The target is a volume per atom of 10.78 Å³ for YSc5N6 (P2/m), within 0.10 Å³. The setting to vary is the share of Sc replaced by Al. Each run uses PBEsol in Quantum ESPRESSO. The available settings are 0, 20, 60, 80 and 100 %. No others can be used.

At 80 %, the first run yields 9.95 Å³. The result falls short of the target. We need a second point to see the trend. At 60 %, the value is 10.78 Å³. This is within the tolerance. The search ends.